Which of the crystals that contain fluorine meets the minimum direct gap requirement

This memo describes a search among 10 crystals that contain fluorine for a crystal whose minimum direct gap is 6.3 eV, within 0.4 eV. Each candidate is calculated in turn with GLLB-SC in GPAW. Structural relaxation was done in advance with PBEsol, and these calculations start from the relaxed structures. Below is a table of the candidates and their known mean atomic mass.

| candidate | structure | mean atomic mass (u) |
|---|---|---|
| AlF3 | R-3c | 20.99 |
| CaPdF6 | R-3 | 32.56 |
| CdF2 | fluorite | 50.14 |
| SrF2 | fluorite | 41.87 |
| MgCdF4 | Cmmm | 35.45 |
| BaCaF4 | R-3m | 42.23 |
| SrMgF4 | R-3m | 31.32 |
| KHF2 | I4/mcm | 19.53 |
| ZnCd2F6 | Immm | 44.91 |
| SrPbNF | R3m | 81.96 |

The selection is guided by a trend seen in earlier results for crystals that contain fluorine: a higher mean atomic mass mostly comes with a smaller minimum direct gap.

1. The search begins with BaCaF4. Its minimum direct gap is 12.4 eV.
2. This is too high, so the next candidate has a higher mean atomic mass: SrPbNF, whose mean atomic mass is 81.96 u. It gives 3.2 eV.
3. The result is below the target. We therefore move to a crystal with a lower mean atomic mass, namely CdF2 (50.14 u), which gives 6.6 eV.

The result lies within the tolerance, which makes this the crystal the search set out to find.